Goal: find which of 9 crystals with the rutile structure comes to an electronic permittivity of 2.4, within 0.1. I ran r2SCAN in the unnamed plane-wave code, one candidate after another. The table below gives the band gap of each candidate, taken from earlier calculations.

| candidate | band gap (eV) |
|---|---|
| ThO2 | 4.718 |
| HfO2 | 4.532 |
| MgF2 | 8.070 |
| MgBr2 | 4.016 |
| GeO2 | 2.514 |
| CeO2 | 2.337 |
| MgCl2 | 5.536 |
| MgH2 | 4.386 |
| SnO2 | 1.768 |

Among crystals with the rutile structure, a larger band gap has mostly gone with a lower electronic permittivity in earlier results, so I let that guide which candidate to try. I began with SnO2 and got 4.1. Since the result is above the target, I picked ThO2, with a larger band gap of 4.718 eV. Its result is 4.0. To bring the value down I chose MgF2, with a larger band gap (8.070 eV). It gives 2.0. Below the target, so I went to a smaller band gap. MgCl2 (5.536 eV) gives 2.9. After four runs, the search ends without a match. Going by the results so far and the rule I used to pick candidates, the crystal I am after should have a band gap between 5.536 eV and 8.070 eV, but none of the untried candidates falls in that range. The closest I got was MgF2, at 2.0.